Calculations with PBEsol+D3(BJ) in GPAW were used to determine the biaxial strain in the (001) plane for which Ga8SbAs6P (Pmm2) reaches a minimum direct gap of 0.286 eV, within 0.010 eV. We took structures that had already been relaxed with PBEsol. Calculations are available only at -2, -1, 0, +1 and +2 %, so the answer is limited to these settings.

Starting at 0 %, we obtain 0.368 eV. As the result is too high and the direction is not yet known, a second run at +2 % followed, giving 0.149 eV.

The last two runs, joined by a straight line, suggest roughly +0.7 %, and the nearest setting we could use, +1 %, yields 0.284 eV. The target, 0.286 eV, is thus reached within the tolerance after three runs, and the search ends.